This section records a search among 10 crystals that contain indium for one with a Fermi velocity of 5.27 ×10⁵ m/s, within 0.40 ×10⁵ m/s. Each candidate was calculated in turn with optB88-vdW in VASP. The structures used here were relaxed beforehand with PBEsol. For all candidates, the mean atomic mass was known beforehand. It is listed here.

| candidate | structure | mean atomic mass (u) |
|---|---|---|
| In3Cu | C2/m | 102 |
| InCuSO | R3m | 57 |
| In3Cu | I4/mmm | 102 |
| InHg2 | I4/mmm | 172 |
| In3Pd | I4/mmm | 113 |
| AlInP2 | P-6m2 | 51 |
| AlInBi2 | Amm2 | 140 |
| InAgPI | R3m | 95 |
| InCuPd2 | P-6m2 | 98 |
| In3Cu | Cu3Au type | 102 |

For crystals that contain indium, earlier results indicate that a higher mean atomic mass mostly goes with a higher Fermi velocity, and I chose the candidates with this in mind.

A first run for In3Cu (I4/mmm) gives 12.62 ×10⁵ m/s. That is too high, so I turned next to a crystal with a lower mean atomic mass: InCuSO, whose mean atomic mass is 57 u. It gives 3.43 ×10⁵ m/s. That is too low, so I turned next to a crystal with a higher mean atomic mass: InAgPI, whose mean atomic mass is 95 u. It gives 5.08 ×10⁵ m/s. This crystal meets the target of 5.27 ×10⁵ m/s, and I ended the search here.